Finding the biaxial strain in the (110) plane that gives ZrSnSe2S2 (P-4) a chosen minimum direct gap

The question here is which biaxial strain in the (110) plane brings the minimum direct gap of ZrSnSe2S2 (P-4) to 1.03 eV, with a tolerance of 0.01 eV. The runs were done with optB86b-vdW in VASP. All calculations start from structures relaxed with r2SCAN. We can run the calculations at 0, +0.8, +1.6 and +2.4 %, and at no other settings.

At +2.4 %, the first result is 0.98 eV.

Since the first run already used a setting at the edge of the range and gave too low a value, only one direction is left. The run with +1.6 % gives 1.03 eV. That is within the tolerance, which ends the search after two runs.